## Looking for the pressure that gives Li3SnC2 (Imm2) the wanted lattice parameter b

Task: tune the pressure until Li3SnC2 (Imm2) has a lattice parameter b of 5.450 Å, within 0.020 Å. All runs are PBE in GPAW. The available settings are limited to 0, 2, 4 and 8 GPa, and the answer must be sought among these.

We started at 2 GPa and got 5.553 Å.

4 GPa is the next setting to try, since the current value is too high and pressure usually shortens the lattice parameters. It comes out at 5.438 Å. That is within the tolerance, so the search stops here after two runs.